### The band gap of MgZnCdO3 (Cm) as a function of thickness of a film with (010) faces

The aim is to find the thickness of a film with (010) faces that brings the band gap of MgZnCdO3 (Cm) to 1.904 eV, to within 0.010 eV. Calculations use r2SCAN+D3(BJ) in the unnamed code. Prior to these calculations, each structure was relaxed using PBEsol. Any run has to use one of 5, 6.6, 8.3 and 10 Å.

At 10 Å, the first result is 1.700 eV. Starting from an extreme setting left just one direction open once the first value proved too low. Next in line is 6.6 Å, which yields 1.868 eV. Not far enough yet. The next run, at 5 Å, yields 1.906 eV. The target of 1.904 eV is thus met within the tolerance after three runs.